Search over biaxial strain in the (001) plane for a chosen in-plane stress in CrFeB8 (P2/m)

The question is which biaxial strain in the (001) plane gives CrFeB8 (P2/m) an in-plane stress of −16.5 GPa, within 1.0 GPa. It is answered by calculations with PBEsol, carried out in GPAW 26.7.0. Calculations are available only at the following settings: -2.4, -1.2, +1.2 and +2.4 %.

The first setting tried is +2.4 %, and the value there is 13.6 GPa. As the result to date is too high, and because more stretching needs more tensile stress, the search moves to −1.2 %. This gives −7.9 GPa. On a straight line through the two latest runs, the target falls at about −2.6 %. At −2.4 %, the nearest setting, the value is −16.3 GPa. The search ends at −2.4 %, where the value of −16.3 GPa meets the target of −16.5 GPa.